### A search among crystals of space group Pmm2 that contain platinum for a given shear modulus

We searched among 10 crystals of space group Pmm2 that contain platinum for one with a shear modulus of 71.56 GPa, within 2.00 GPa, calculating the shear modulus with SevenNet-l3i5 in SevenNet for one candidate at a time.

Values of the volume per atom for all candidates are available from earlier calculations and are listed below.

```
candidate	volume per atom (Å³)
MnCoPd3Pt3	15.0
FeNi2Pt	12.5
PtIrW2	15.4
MnCoNiPt	12.7
Fe3CoNi5Pt3	12.5
Cu3Pt3SnSb	15.9
Pt4PbBi2Sb	23.0
Ga2Cd3Pt3	18.9
ZnCoPdPt	14.3
Fe2Ni2Pd3Pt	13.6
```

For crystals of space group Pmm2 that contain platinum, a larger volume per atom has mostly been found alongside a lower shear modulus in earlier results, which informed the order in which candidates were examined.

The search started with Ga2Cd3Pt3, whose shear modulus comes out as 15.34 GPa. As the value lies below the target, the search continued with FeNi2Pt, which has a smaller volume per atom of 12.5 Å³ and gives 72.18 GPa. Its value matches the target of 71.56 GPa within the tolerance, so this is the crystal that was sought.